We searched for the biaxial strain in the (001) plane at which ZnBi (Pbca) had a volume per atom of 27.933 Å³, allowing a deviation of 0.080 Å³. All runs used PET-MAD-S 1.6 in UPET. We could only run calculations at 0, +1.5, +3 and +4.5 %, so we limited the search to these settings.

We began with a run at 0 %, which gave 26.911 Å³. We were too low at this stage. Since stretching a crystal usually gives it more volume, we moved to +3 %, on the side that should correct this. That run gave 27.780 Å³.

That step was in the right direction but too short, so we continued to +4.5 %. It gave 28.204 Å³. The results for +3 % and +4.5 % lay on either side of the target of 27.933 Å³, but each was outside the tolerance. Because +3 % and +4.5 % were adjacent settings, the search stopped here. The nearest result came from +3 %, at 27.780 Å³. Interpolating linearly, we found that the target would be met at about +3.5 %.